Target: a minimum direct gap of 0.331 eV, within 0.050 eV. The candidates are 10 crystals that contain bismuth. We run r2SCAN+rVV10 calculations in VASP, one crystal after another.

Known values of mean atomic mass for the candidates:

```
candidate         mean atomic mass (u)
GeBiSbTe4 (Pm)                     131
GeBiSbTe4 (C2/m)                   131
BiSbTe2Se (R3m)                    133
NbBiC2 (R3m)                        81
Y3BiSe2O4 (Amm2)                    70
Bi2Se2S (R-3m)                     122
TaBiC2 (R3m)                       103
BiAsTe2S (R3m)                     114
Bi2Te3 (Pnma)                      160
VBiC2 (R3m)                         71
```

We pick candidates using earlier results for crystals that contain bismuth. In that group, a higher mean atomic mass mostly means a smaller minimum direct gap. First up is GeBiSbTe4 (C2/m), with a minimum direct gap of 0.568 eV. Above target. The next choice is BiSbTe2Se, with a higher mean atomic mass of 133 u. Its result is 0.339 eV. This is the crystal the search was after. It took two runs to find it.